### Which thickness of a film with (110) faces brings TiN (rock salt) to the target density of states near the Fermi level?

The aim is to find the thickness of a film with (110) faces at which TiN (rock salt) reaches a density of states near the Fermi level of 0.562 states/eV per atom, to within 0.006 states/eV per atom. We use PBEsol calculations, run in Quantum ESPRESSO 7.5. All calculations start from structures relaxed with PBE. Calculations are only available at the following settings: 4.5, 6, 7.5 and 9 Å.

The first run, at 6 Å, gives 0.546 states/eV per atom.

We are below the target but do not yet know which way to go, so we also run at 4.5 Å. That gives 0.562 states/eV per atom.

That is within the tolerance, so the search stops here.